Finding the right biaxial strain in the (111) plane for a chosen density in Si (diamond)

The question here is which biaxial strain in the (111) plane brings the density of Si (diamond) to 2.284 g/cm³, within 0.006 g/cm³. We answer it with EDIP calculations in LAMMPS. Runs are possible at -2, -1, 0, +1 and +2 %, and at no other settings.

At 0 %, the first calculation comes out at 2.330 g/cm³. Physics gives a clear hint here, since stretching a crystal usually lowers its density. As the value so far is too high, the next step is +2 %, which yields 2.265 g/cm³. A straight line through the last two runs reaches the target at about +1.4 %. The nearest available setting is +1 %, which gives 2.296 g/cm³. The target of 2.284 g/cm³ turns out to lie in a gap between two neighbouring settings, +1 % and +2 %. Neither result is within the tolerance, so no setting qualifies. The closer one is +1 %, with 2.296 g/cm³, and a straight-line estimate between them places the target at about +1.4 %.